The question was which of 12 crystals of three elements had a formation energy of -0.82 eV/atom, within 0.10 eV/atom. The formation energy was calculated for one candidate at a time with PBE in Quantum ESPRESSO.

Earlier calculations had given the mean nearest-neighbour distance for each candidate, listed in the table below.

```
candidate          mean nearest-neighbour distance (Å)
Ti2PN (R-3m)                                      2.23
Al2Cu3Ag3 (R-3m)                                  2.57
Hf3Nb2C5 (I4/mmm)                                 2.27
Fe2CoNi (P4/mmm)                                  2.46
Ba2SnS4 (Ama2)                                    2.61
NiIrSi2 (Pmc2_1)                                  2.35
HfTiO4 (P-42_1m)                                  1.99
In4As3P (P3m1)                                    2.64
TaIrSi2 (Pmn2_1)                                  2.54
PtIrGe2 (Pmc2_1)                                  2.49
Hf3SnO8 (Cmmm)                                    2.20
Na6GeTe (P-6m2)                                   2.98
```

The choice of candidates followed earlier results for crystals of three elements, in which a larger mean nearest-neighbour distance mostly came with a higher formation energy.

The first candidate was In4As3P, whose formation energy came out as -0.23 eV/atom. Since the value exceeded the target, the next candidate was PtIrGe2, with a smaller mean nearest-neighbour distance of 2.49 Å. Its result was -0.43 eV/atom. Taking a linear estimate through the two latest results, the target corresponded to a mean nearest-neighbour distance of about 2.20 Å. Hf3SnO8 came nearest with 2.20 Å and gave -2.86 eV/atom. Drawing a straight line through the previous two results pointed to a mean nearest-neighbour distance of about 2.44 Å. Among those left, Fe2CoNi (2.46 Å) was closest. Its result was 0.00 eV/atom. The straight line through the last two points reached the target at a mean nearest-neighbour distance near 2.39 Å. The next candidate was therefore NiIrSi2, whose mean nearest-neighbour distance is 2.35 Å. It gave -0.59 eV/atom. A straight line through the last two results put the target at a mean nearest-neighbour distance of about 2.31 Å. Of the remaining candidates, Hf3Nb2C5 came nearest, at 2.27 Å, and it gave -0.84 eV/atom. The crystal therefore met the requirement, and the search stopped here.